Screening crystals of three elements for a target minimum direct gap

Among 11 crystals of three elements, the search looks for a minimum direct gap of 3.484 eV, within 0.100 eV. Each candidate is calculated in turn with PBEsol in GPAW 26.7.0. The table lists the formation energy of every candidate, taken from earlier calculations.

```
candidate  structure  formation energy (eV/atom)
Zr3GeO8           Cm                       -3.01
ZnSnSe2         P3m1                       -0.39
KHS           Pmc2_1                       -0.76
ZnPbS2        P6_3mc                       -0.50
Y2Ge2O7        Fd-3m                       -2.74
Sc5In2N7        C2/m                       -1.41
Ge2TeS           R3m                       -0.17
Al3AsP2         Imm2                       -0.53
CuScO2      P6_3/mmc                       -2.41
In6AsP5           Cm                       -0.22
ZrHfO4          C2/m                       -3.51
```

The choice is guided by earlier results for crystals of three elements: where the formation energy is higher, the minimum direct gap is mostly smaller.

The first candidate is Zr3GeO8. Its minimum direct gap comes out at 3.897 eV.

Above the target. A higher formation energy is tried with Y2Ge2O7 (-2.74 eV/atom), which gives 3.544 eV.

With this result the search is complete: this crystal meets 3.484 eV.